Which of 8 crystals that contain vanadium gives a density of states near the Fermi level of 0.695 states/eV per atom? We accept results within 0.030 states/eV per atom. Calculations use PBEsol+SOC in VASP, one candidate at a time. Before these calculations, all structures had been relaxed with r2SCAN. The mean atomic mass is already known for every candidate. It is listed below.

| candidate | mean atomic mass (u) |
|---|---|
| Ca2VO4 (I4/mmm) | 27.9 |
| Sr2VO4 (I4/mmm) | 41.5 |
| VPt8 (I4/mmm) | 179.1 |
| VRh3 (Cu3Au type) | 89.9 |
| VAu3 (Cu3Au type) | 160.5 |
| VO2 (rutile) | 27.6 |
| VRu3 (Cu3Au type) | 88.5 |
| VSi2 (P6_422) | 35.7 |

Among crystals that contain vanadium, a higher mean atomic mass mostly goes with a higher density of states near the Fermi level. This comes from earlier results. It helps us pick the next candidate.

The first candidate is VRu3. Its density of states near the Fermi level comes out as 1.187 states/eV per atom. Since the value is too high, we look for a lower mean atomic mass. Ca2VO4 has 27.9 u. It gives 0.301 states/eV per atom. Drawing a straight line through the last two results gives a mean atomic mass of about 54.8 u. We pick Sr2VO4, whose mean atomic mass of 41.5 u is closest. It gives 0.323 states/eV per atom. After three runs, the search ends without a match. The results point to a mean atomic mass between 41.5 u and 88.5 u for the wanted crystal. No candidate left to try has a mean atomic mass in that window. The nearest value came from Sr2VO4, with 0.323 states/eV per atom.